Target: a change in volume per atom of −5.13 % for LaOs4Sb12 (Im-3), within 0.20 %. I vary the pressure and calculate with PBE, using the unnamed code. Runs are possible at 2, 4, 6 and 8 GPa only.

First run, at 4 GPa: −3.62 %. Too high. One run does not show which way to go, so I try 2 GPa. It gives −1.91 %. A linear estimate gives about 5.8 GPa. I take 6 GPa, the nearest setting, and get −5.17 %. That meets the target of −5.13 %, and I end the search.

For reference, I list the runs above in chronological order.

```
pressure (GPa)	change in volume (%)
4	-3.62
2	-1.91
6	-5.17
```